Which of 14 crystals that contain silicon has a density of 4.354 g/cm³, within 0.200 g/cm³? We calculate the density for one candidate at a time, with PBE in VASP.

We start from the mean atomic mass, which is known for all candidates:

```
candidate  structure  mean atomic mass (u)
Si2GeN         P-4m2                  35.7
Si2C            P2_1                  22.7
Mg2Si3N3       P-62m                  21.9
Y3Si2F          P4mm                  57.0
Si2O            Pmmm                  24.1
Tl4Si           R-3m                 169.1
CuSi3B        P4/mmm                  31.7
TaSi2Ge3      P6/mmm                  75.8
Si3B4          P-62m                  18.2
Ni3Si          P-6m2                  51.0
SiO2          P6_322                  20.0
SiBr7           R-3m                  73.4
ZrPdSi4       P6/mmm                  51.7
Si4P           P-6m2                  28.7
```

Among crystals that contain silicon, a higher mean atomic mass mostly goes with a higher density. Earlier results show this. It guides our choice.

The search begins with SiO2, which gives 2.053 g/cm³.

This is too low. So we pick a crystal with a higher mean atomic mass: SiBr7, with 73.4 u. It gives 3.806 g/cm³.

The straight line through the last two results reaches the target at a mean atomic mass of about 90.1 u, and TaSi2Ge3 (75.8 u) is closest among those left. It gives 4.543 g/cm³.

It is within the tolerance, so the search ends with this crystal.